# Finding the biaxial strain in the (11-20) plane that gives Pb2TeS (R-3m) a wanted volume per atom

Calculations with PBEsol in Quantum ESPRESSO 7.5 are used to determine the biaxial strain in the (11-20) plane at which the volume per atom of Pb2TeS (R-3m) comes to 29.03 Å³, within a tolerance of 0.03 Å³. The settings available for the runs are limited to -0.5, 0, +0.5 and +1 %.

At +1 %, the initial run gives a value of 29.60 Å³.

The result up to this point is too high. It is known that stretching a crystal usually gives it more volume, so the setting has to be shifted accordingly, and with 0 % the calculation gives 29.24 Å³.

A straight line through the last two runs reaches the target at about -0.58 %. The nearest available setting is -0.5 %, and there the result is 29.05 Å³.

That is within the tolerance around the target of 29.03 Å³, which brings the search to an end.